**Which of the crystals of space group P3m1 that contain phosphorus has the wanted formation energy**

The target is a formation energy of -0.2438 eV/atom, within 0.0200 eV/atom. There are 11 crystals of space group P3m1 that contain phosphorus to choose from. Candidates are calculated one by one, using r2SCAN in the unnamed plane-wave code. Each candidate comes with a known mean atomic mass. The values are listed here.

```
candidate    mean atomic mass (u)
AlGa2PN2                       38
AlGaSbP                        62
TaWMoP3                        92
Al6SbAs4P                      51
Ga4PN3                         44
Ga3Sb2P                        81
AlIn2P3                        58
AlGa3PN3                       39
Al3AsP2                        36
Al2Ga4PN5                      36
Al2Ga4Sb3P3                    66
```

Among crystals of space group P3m1 that contain phosphorus, a higher mean atomic mass mostly goes with a higher formation energy. Earlier results show this. We use it to pick the next candidate.

The first candidate is AlGa3PN3. Its formation energy comes out at -0.6241 eV/atom. Too low. The next candidate needs a higher mean atomic mass. That is Ga3Sb2P, at 81 u. Its result is -0.2548 eV/atom. The search ends here. This crystal is the one sought.